The aim of this search is to find the volume per atom at which the pressure of AgO (zinc blende) reaches −2.6 GPa, within 1.0 GPa. Each setting is checked by a calculation with PBEsol in the unnamed code. Runs are possible only at the following settings: 13.242, 13.963, 14.246, 14.7, 15.217, 15.61 and 16.064 Å³.

The first run, at 13.242 Å³, gives 20.6 GPa. The latest result is too high. The next setting is taken from the side indicated by the fact that a smaller volume means a higher pressure, so the search proceeds to 14.7 Å³, where the value is 3.6 GPa. The linear estimate from the last two runs is about 15.23 Å³. Taking the nearest available setting, 15.217 Å³, the calculation gives 0.0 GPa. A linear estimate based on the last two runs gives about 15.59 Å³, and the run at the nearest available setting, 15.61 Å³, results in −3.0 GPa. At 15.61 Å³, the value of −3.0 GPa satisfies the target, so the search stops here after four runs.

For reference, the runs described so far are listed below in the order in which they were performed.

\begin{tabular}{lr}
\hline
volume per atom (Å³) & pressure (GPa) \\
\hline
13.242 & 20.6 \\
14.7 & 3.6 \\
15.217 & 0.0 \\
15.61 & -3.0 \\
\hline
\end{tabular}